We search 15 crystals that contain oxygen for a mean nearest-neighbour distance of 2.1216 Å, allowing 0.0300 Å. The mean nearest-neighbour distance of each candidate is computed separately with MACE-MPA-0 in MACE 0.3.16.

The mean atomic masses of the candidates, known in advance, are:

| candidate | mean atomic mass (u) |
|---|---|
| W3TeO12 (Pmmm) | 54.44 |
| ZnCd2O3 (P-3m1) | 56.37 |
| Ba6GeSnO2 (Fm-3m) | 104.73 |
| HfGeO4 (P4/mmm) | 52.52 |
| AlGaO3 (R-3) | 28.94 |
| TaBiO4 (P-4m2) | 75.65 |
| Na2La2Si3O10 (I4/mmm) | 33.41 |
| Zr2Ge2TeO (P4mm) | 78.55 |
| Zr2SiSnO8 (P-1) | 38.10 |
| AlAuO2 (P3m1) | 63.99 |
| CaBiO3 (P2_1/c) | 59.41 |
| Ag2ReTcO8 (I-4) | 52.25 |
| MnZnO2 (P-6m2) | 38.08 |
| HfSiO4 (P2_1/c) | 45.10 |
| HfTiNbVO8 (Pmmm) | 41.52 |

In earlier results for crystals that contain oxygen, the mean atomic mass and the mean nearest-neighbour distance mostly rose together, with a higher mean atomic mass matching a larger mean nearest-neighbour distance. This informs which candidate comes next.

The first candidate is Ag2ReTcO8, and its mean nearest-neighbour distance comes out as 1.8830 Å.

Too low. The next choice is AlAuO2, whose mean atomic mass of 63.99 u is higher, and its result is 1.9038 Å.

To raise the value, the next candidate has a higher mean atomic mass. This is Zr2Ge2TeO at 78.55 u, giving 2.6322 Å.

A straight line through the last two results puts the target at a mean atomic mass of about 68.34 u. Of the remaining candidates, TaBiO4 comes nearest (75.65 u), and it gives 2.1472 Å.

That meets the target of 2.1216 Å within the tolerance. The search ends here, after four runs.